For Sc3AlInN5 (R3m), the biaxial strain in the (0001) plane is sought at which the minimum direct gap equals 1.49 eV, within 0.01 eV. Calculations with PBEsol, carried out in FLEUR MaX-R8.1, provide the answer. Only the settings 0, +1, +2 and +3 % are accessible to calculation.

The initial run is made at +1 %. It gives 1.34 eV. The result lies below the target. To establish which way to move, a second run is made at +2 %, yielding 1.42 eV. A linear estimate from the last two results places the target near +2.9 %. The run is therefore made at +3 %, the closest setting available, and yields 1.49 eV. This value lies within the tolerance, so no further runs are needed.

For reference, every run is collected below in the order of execution.

```
strain (%)  minimum direct gap (eV)
1                              1.34
2                              1.42
3                              1.49
```